Calculations with PBE in CP2K were run on one candidate at a time to find which of 14 films that contain platinum had a density of states near the Fermi level of 0.39 states/eV per atom, within 0.05 states/eV per atom. Earlier calculations had already given mean nearest-neighbour distance for every candidate. These values are listed below.

```
candidate         crystal structure                     film  mean nearest-neighbour distance (Å)
PtMo(100)                      Pmma                   11.2 Å                                 2.71
PtTe2(10-10)              CdI2 type                   10.5 Å                                 2.70
PtPb(10-10)               NiAs type                   11.4 Å                                 2.82
VNiPt(001)                        –   8 Å, Pt at the surface                                 2.49
Pt2Si(101)                   I4/mmm                    9.8 Å                                 2.43
PtGe(001)                      Pnma                    6.1 Å                                 2.54
PtIrSi2(010)                 P2_1/m                    3.6 Å                                 2.38
Ni2PtIrSi4(010)                   –  12 Å, Pt at the surface                                 2.34
PtTeSe(11-20)                  P3m1                    9.8 Å                                 2.54
Pd2Pt3(100)                       –   8 Å, Pd at the surface                                 2.71
Pt3Te4Se2(10-10)                  –  10 Å, Se at the surface                                 2.64
TiAl3Pt(001)                      –  10 Å, Pt at the surface                                 2.62
NiPtRu2(110)                   P4mm                    3.8 Å                                 2.48
NiPtSi2(110)                   P4mm                    4.6 Å                                 2.36
```

Among films that contain platinum, a larger mean nearest-neighbour distance had mostly gone with a higher density of states near the Fermi level in earlier results, and the choice was guided by this. The first candidate was VNiPt(001), with a density of states near the Fermi level of 1.12 states/eV per atom. Being too high, the value called for a crystal with a smaller mean nearest-neighbour distance. Ni2PtIrSi4(010), at 2.34 Å, was chosen and gave 0.42 states/eV per atom. The tolerance was met with this crystal, and the search ended.